The aim is to find, among 14 crystals that contain carbon, a crystal whose density comes to 11.0 g/cm³ within 0.3 g/cm³. The density of one candidate at a time is calculated with r2SCAN+SOC in the unnamed plane-wave code. The table below gives the mean atomic mass of each candidate, which was already known before the search began.

| candidate | mean atomic mass (u) |
|---|---|
| Nb3AlC2 (P6_3/mmc) | 55 |
| V6CN2 (P-31m) | 38 |
| Ge3Sn2C (P3m1) | 78 |
| Ti3C2N (P-3m1) | 30 |
| AgC6 (P6/mmm) | 26 |
| NbSiC (P4/nmm) | 44 |
| TaAlMoC (P6_3mc) | 79 |
| Nb2GaC (R3m) | 67 |
| Ti2CN (Pmmn) | 30 |
| Nb4V2C3 (P-3m1) | 57 |
| Si2SnC5 (P3m1) | 29 |
| TiMoC (P3m1) | 52 |
| Ti3SiC4 (P-43m) | 27 |
| Hf2TaC3 (I4/mmm) | 96 |

Since earlier results for crystals that contain carbon show that those with a higher mean atomic mass mostly also have a higher density, the mean atomic mass served as a guide in choosing the next candidate.

For Hf2TaC3, the first crystal tried, the result is 13.3 g/cm³. Since the value lies above the target, the search moves to a lower mean atomic mass and takes Ge3Sn2C (78 u), which yields 5.8 g/cm³. Since the value lies below the target, the search moves to a higher mean atomic mass and takes TaAlMoC (79 u), which yields 9.5 g/cm³. For this search, the expected mean atomic mass lay between 79 u and 96 u, as indicated by the results so far and by the rule used to choose candidates. Since no untried candidate has a mean atomic mass in that window, the search was ended there. The closest value came from TaAlMoC, at 9.5 g/cm³.